**Finding the share of Se replaced by S that gives MgSe (wurtzite) a wanted density**

At what share of Se replaced by S does MgSe (wurtzite) have a density of 2.884 g/cm³, to within 0.060 g/cm³? I find out with calculations in UPET 0.3.1, using PET-MAD-S 1.6. For this question I am restricted to runs at 0, 33.3, 50, 83.3 and 100 %.

The first run, at 83.3 %, gives 2.288 g/cm³. Too low. To find the direction I need a second point, and at 100 % I obtain 2.060 g/cm³. On a straight line through the last two runs the target lies at about 40 %, so I go to 33.3 %, the nearest setting on offer. It gives 2.899 g/cm³. With this value inside the tolerance, the search is complete after three runs.